## Biaxial strain in the (0001) plane and the mean nearest-neighbour distance of LiTaO3 (R3c)

The question addressed here is at which biaxial strain in the (0001) plane the mean nearest-neighbour distance of LiTaO3 (R3c) comes to 1.9344 Å within 0.0009 Å. Calculations with PET-MAD-S 1.6+D3(BJ) in UPET provide the answer. Runs can be carried out at 0, +0.75, +1.5 and +2.25 %, and at no other setting.

A first calculation at 0 % yields 1.9286 Å. Physical reasoning fixes the next step. The present value is too low, and stretching a crystal usually moves its atoms apart, so the search continues with +0.75 %, giving 1.9342 Å. With the result inside the tolerance, the search is complete after two runs.